The question is which share of Cl replaced by Br brings the volume per atom of MgZnCl4 (C2/m) to 24.31 Å³, within 0.30 Å³. Each run uses PET-OMat-S+D3(BJ) in UPET 0.3.1. Runs can be made at 0, 37.5, 75 and 100 % and at no other settings.

Run one: 0 %, with 21.66 Å³.

The first run sat at the edge of the settings and fell short. Only one side is left to try. 37.5 % comes next and yields 23.39 Å³.

The last two runs, joined by a straight line, point to about 57 %. 75 % is the closest available and gives 25.00 Å³.

No available setting hits 24.31 Å³. The results for the neighbours 37.5 % and 75 % bracket it without either falling within tolerance. The best is 75 % at 25.00 Å³. Linear interpolation estimates about 59 %.